For TiNiGe (half-Heusler), which share of Ti replaced by Zr gives a volume per atom of 15.952 Å³ within 0.090 Å³? Calculations with PBEsol in the unnamed code decide. Restriction: the setting is limited to 0, 25, 50, 75 and 100 %.

Starting at 25 %: 15.071 Å³. The result falls short of the target. To find the direction, a second run is made at 50 %, giving 15.546 Å³. The linear estimate is about 71 %, and the nearest setting available is 75 %. It gives 15.997 Å³. This is close enough to the target, and the search ends here after three runs.